We set out to find which pressure gives SrTiAl2O6 (R32) a lattice parameter a of 5.229 Å, within 0.003 Å, by calculating with MACE-MPA-0 in MACE 0.3.16. Any answer has to come from a short list, since runs are available at 0, 1.5, 3 and 6 GPa and nowhere in between.

We begin at 0 GPa, which yields 5.242 Å.

So far the value is too high. Since pressure usually shortens the lattice parameters, the next setting to try is 1.5 GPa, which gives 5.228 Å.

The result is within the tolerance, so the search finishes after two runs.

Exactly 5.229 Å would come at roughly 1.39 GPa, to judge by interpolating between the runs.